The aim is to find the shear strain between [001] and [100] at which Si3Sn (P-4m2) has a mean nearest-neighbour distance of 2.4457 Å, to within 0.0005 Å. Runs are made with MACE-MPA-0 in MACE. Possible runs are restricted to the settings 0, +1.2, +2.4 and +3.6 %.

At 0 % the result is 2.4561 Å. First run: extreme setting, value too high. Only the settings on one side remain, so +1.2 % comes next. Result: 2.4524 Å.

The linear estimate from the last two runs is about +3.4 %. The nearest setting that can be used is +3.6 %. It gives 2.4455 Å. This is within the tolerance, so the search stops here.